Selecting from crystals that contain gallium by minimum direct gap

We look among 11 crystals that contain gallium for one with a minimum direct gap of 4.9 eV, within 0.2 eV. The candidates are calculated one after the other with PW91, using GPAW. The geometries were not relaxed with the method used here but beforehand with PBEsol.

As a guide, the table below shows the mean atomic mass of each candidate, known beforehand.

| candidate | mean atomic mass (u) |
|---|---|
| AlGa2As2P (I-4m2) | 58 |
| GaCuSe2 (I-42d) | 73 |
| GaF3 (R-3c) | 32 |
| Ga4SbAsP2 (Pmm2) | 67 |
| AlGa2In3N6 (P3m1) | 50 |
| ScGa2InN4 (P3m1) | 44 |
| Sc2GaInSe6 (R3) | 75 |
| AlGa7N8 (P3m1) | 39 |
| ScGaO3 (R3c) | 33 |
| AlGaSbP (Pmm2) | 62 |
| YSc2Ga3N6 (Cm) | 39 |

Within crystals that contain gallium, earlier calculations suggest that a higher mean atomic mass usually comes with a smaller minimum direct gap. That tendency guides which candidate is tried next.

First, ScGaO3 is calculated, giving 4.0 eV. That is too low, so the next candidate is a crystal with a lower mean atomic mass: GaF3, whose mean atomic mass is 32 u. It gives 4.9 eV. This crystal is therefore the one we were looking for, and no further candidates need checking.